To find the biaxial strain in the (100) plane that gives Sr3Ni2O5 (Immm) a mean nearest-neighbour distance of 2.1430 Å (within 0.0040 Å), we ran a series of PBE calculations in Quantum ESPRESSO 7.5. For this question, the choice is limited to -2.4, -1.2, 0, +1.2 and +2.4 %, since those are the only settings at which runs are possible.

At 0 %, the result is 2.1151 Å. The current value is too low, and stretching a crystal usually moves its atoms apart. This points to +2.4 % as the next setting. The run gives 2.1436 Å. This falls inside the tolerance, so no further runs are needed. In total the search took two runs. An interpolation between the runs places an exact 2.1430 Å at about +2.35 %.